To find which of 14 crystals that contain osmium came to a Debye temperature of 345.77 K, within 7.00 K, candidates were calculated singly in MACE 0.3.16 with MACE-MPA-0.

Each candidate's mean atomic mass had been known before the search and is given here.

```
candidate,structure,mean atomic mass (u)
Sr2ZrOsO6,P4/mmm,55.3
Ba2GaOsO6,Fm-3m,63.1
Os4GeSn3,R3,148.7
MnCoNi5Os,Pmm2,74.7
Ca2GaOsO6,Fm-3m,43.6
LiMgOs2O6,R32,50.8
Ru2Os2GeSn3,P1,126.4
YOs4P12,Im-3,71.9
TiOsSb,P31m,120.0
MnCoOsSi,F-43m,83.0
Ru3OsGeSn3,P1,115.3
Li2PtOsO6,R-3,49.5
RuOs3GeSn3,P1,137.6
NbOsO4,Cmmm,57.9
```

In earlier results for crystals that contain osmium, those with a higher mean atomic mass tended to have a lower Debye temperature. Candidates were chosen with this in mind.

The first candidate was Ru2Os2GeSn3, whose Debye temperature came out as 319.36 K. The result was too low, so a crystal with a lower mean atomic mass was taken next: Ru3OsGeSn3, whose mean atomic mass is 115.3 u. It gave 331.16 K. The value lay below the target, so MnCoOsSi, with a lower mean atomic mass (83.0 u), followed. It gave 426.84 K. The search stopped at this point. Its guiding rule, applied to the results obtained so far, pointed to a mean atomic mass between 83.0 u and 115.3 u. No untried candidate had a mean atomic mass in that interval. The nearest value found was 331.16 K, for Ru3OsGeSn3.